Among 14 crystals that contain bismuth, one is sought whose band gap equals 0.94 eV to within 0.20 eV. Candidates are calculated one by one with HSEsol in VASP 6.6.1. All structures had been relaxed with PBEsol before these calculations.

For all candidates, the mean atomic mass is known in advance. The values are as follows.

| candidate | mean atomic mass (u) |
|---|---|
| Li4TaNb2BiO12 (R3) | 39.8 |
| Ag5BiS4 (Cmc2_1) | 87.7 |
| La2Bi (I4/mmm) | 162.3 |
| ZnSnBi2O6 (R3) | 69.8 |
| Y3BiSe2O4 (Amm2) | 69.8 |
| ScBi3O6 (P3m1) | 76.8 |
| InBi (zinc blende) | 161.9 |
| Al2BiSb (R3m) | 96.2 |
| KHf2BiO6 (Amm2) | 70.1 |
| Y3BiSeSO4 (Amm2) | 65.1 |
| BiVO4 (I4_1/amd) | 54.0 |
| AlBiO3 (R3) | 56.8 |
| LiNbBi2O6 (Pm) | 61.4 |
| LuIn2BiO6 (P-3m1) | 71.0 |

In earlier results for crystals that contain bismuth, the mean atomic mass and the band gap mostly move in opposite directions: a higher mean atomic mass comes with a smaller band gap. The search uses this.

1. For the first candidate, Y3BiSe2O4, the calculated band gap is 2.54 eV.
2. The value lies above the target. Next comes Al2BiSb, which has a higher mean atomic mass, namely 96.2 u, and gives 1.04 eV.

The search is complete. This crystal is the one that was looked for.